The task is to find, among 15 point defects in crystals that contain selenium, a crystal whose change in volume per atom is 3.208 % within 0.200 %. We use PBE+D3(BJ) in VASP 6.6.1 and calculate one candidate after the other.

The table below lists the distance to the site's neighbours for each candidate, taken from earlier calculations.

```
candidate   crystal structure                                                                defect  mean distance to neighbours (Å)
Al2Se2BrCl               Pmm2                       25% Sb, −1.2% biaxial strain in the (001) plane                            2.683
Se                     P3_221                                             P-doped, cell of 27 atoms                            2.318
Sb4SeS5                    Cm                                            Pb-doped, cell of 30 atoms                            2.928
VMoSe4                  P-6m2                                            Cr-doped, cell of 24 atoms                            2.452
W2Mo2SeS7                P3m1                                            Te-doped, cell of 48 atoms                            2.701
HfPtSnSe6                P3m1                                            Bi-doped, cell of 36 atoms                            2.837
W2Se3S                   P3m1                                             V-doped, cell of 24 atoms                            2.425
W2SeS3                   P3m1                                                               8.33% V                            2.408
TaSnSe4                 P-3m1                                            Al-doped, cell of 24 atoms                            2.549
WMoTe2Se2               P-6m2                    12.5% Bi, +1.2% biaxial strain in the (0001) plane                            2.873
Hf2Te2SeS                P3m1                                            La-doped, cell of 36 atoms                            3.241
HfSe2               CdI2 type  Br-doped, −0.5% biaxial strain in the (0001) plane, cell of 27 atoms                            2.798
NbWSe2S2                   Pm                                                              12.5% As                            2.560
PtSnSeS3                 P3m1  Bi-doped, −0.8% biaxial strain in the (0001) plane, cell of 24 atoms                            3.063
TaMoSe2S2               P-6m2     P-doped, −3% biaxial strain in the (0001) plane, cell of 24 atoms                            2.428
```

For point defects in crystals that contain selenium, a larger distance to the site's neighbours mostly goes with a larger change in volume per atom, according to earlier results. This helps us decide which candidate to try.

Our first run is for P-doped Se, which gives -3.110 %. Since we are below the target, we move to a larger distance to the site's neighbours and try La-doped Hf2Te2SeS, with a distance to the site's neighbours of 3.241 Å. This gives 3.207 %. We have found it: La-doped Hf2Te2SeS, with 3.207 %, after two runs.